The aim is to find which of 12 sheets that contain tin has an electron affinity of 6.14 eV, to within 0.05 eV. The electron affinity is calculated with LDA in VASP, one candidate at a time. The geometries were taken from an earlier relaxation with PBE+D3(BJ).

For each candidate, the band gap is already known from previous calculations and is tabulated below.

<table>
<tr><th>candidate</th><th>form</th><th>band gap (eV)</th></tr>
<tr><td>PtSnS4</td><td>single layer</td><td>1.1</td></tr>
<tr><td>TiSnSe4</td><td>single layer</td><td>0.0</td></tr>
<tr><td>TiSn2S6</td><td>single layer</td><td>0.4</td></tr>
<tr><td>HfSnS4</td><td>2 layers</td><td>0.2</td></tr>
<tr><td>ZrSn3S8</td><td>2 layers</td><td>0.6</td></tr>
<tr><td>Pt2SnSe6</td><td>2 layers</td><td>0.4</td></tr>
<tr><td>HfSn2SeS5</td><td>2 layers</td><td>0.4</td></tr>
<tr><td>SnSe2</td><td>5 layers</td><td>0.4</td></tr>
<tr><td>SnO</td><td>single layer</td><td>2.9</td></tr>
<tr><td>Sn3Se2S4</td><td>2 layers</td><td>1.0</td></tr>
<tr><td>SnS2</td><td>single layer</td><td>1.4</td></tr>
<tr><td>PtSnSe4</td><td>single layer</td><td>0.7</td></tr>
</table>

For sheets that contain tin, previous results indicate that the band gap and the electron affinity tend to move in opposite directions, a larger band gap mostly accompanying a smaller electron affinity. The next candidate is chosen with this in mind. The search starts with SnO, which gives 2.73 eV. The value is too low. A crystal with a smaller band gap is taken next, HfSnS4 (0.2 eV), and gives 6.52 eV. Too high, so the search moves to a larger band gap. ZrSn3S8, at 0.6 eV, yields 6.17 eV. This crystal matches the target within the tolerance and is the one sought.